The aim is to identify, among 11 crystals that contain sulfur, one whose density of states near the Fermi level equals 0.765 states/eV per atom within 0.020 states/eV per atom. Each candidate is calculated separately in VASP using LDA. Relaxation of the crystal structures had been carried out beforehand with PBEsol.

The mean atomic mass of each candidate is already known and is listed below.

\begin{tabular}{lrr}
\hline
candidate & structure & mean atomic mass (u) \\
\hline
Co3Sn2S2 & R-3m & 68.3 \\
NbPS & Immm & 52.0 \\
TiVS2 & Pmc2\_1 & 40.7 \\
MnS & NiAs type & 43.5 \\
VCrS4 & Cmmm & 38.5 \\
NbS2 & rutile & 52.3 \\
InAgSeS & R3m & 83.4 \\
Ba2Ag2CS & P-6m2 & 89.1 \\
TiNbS4 & R-3m & 44.8 \\
GaSnSbS4 & I-4m2 & 62.6 \\
VS2 & Pnnm & 38.4 \\
\hline
\end{tabular}

The search is guided by earlier results for crystals that contain sulfur: in these, a higher mean atomic mass is mostly accompanied by a lower density of states near the Fermi level.

The first candidate is TiNbS4, whose density of states near the Fermi level comes out as 0.609 states/eV per atom.

With the value too low, VS2 is chosen next for its lower mean atomic mass of 38.4 u. The calculation returns 0.748 states/eV per atom.

This lies within the tolerance around the target of 0.765 states/eV per atom, so this crystal is the one sought. The search required two runs.